**Adjusting strain along [010] under uniaxial stress to reach a target volume per atom in GaIn5Sb6 (Pm)**

Calculations at the PBEsol level in VASP are used here to find at which strain along [010] under uniaxial stress the volume per atom of GaIn5Sb6 (Pm) equals 33.97 Å³, within 0.02 Å³. Runs are possible only at the following settings: -1.2, 0, +1.2 and +2.4 %.

The search begins at 0 %, which gives 33.65 Å³. At present the value is too low. Physics tells us that stretching a crystal usually gives it more volume, so +1.2 % comes next. Its result is 33.82 Å³. Next, +2.4 % is chosen as the setting nearest to +2.3 %, where a straight line through the last two runs meets the target. It gives 33.98 Å³. Here the result falls within the tolerance around the target 33.97 Å³, and the search ends.

Listed here, in the order they were made, are all the runs covered in this report.

```
strain (%)  volume per atom (Å³)
0                          33.65
1.2                        33.82
2.4                        33.98
```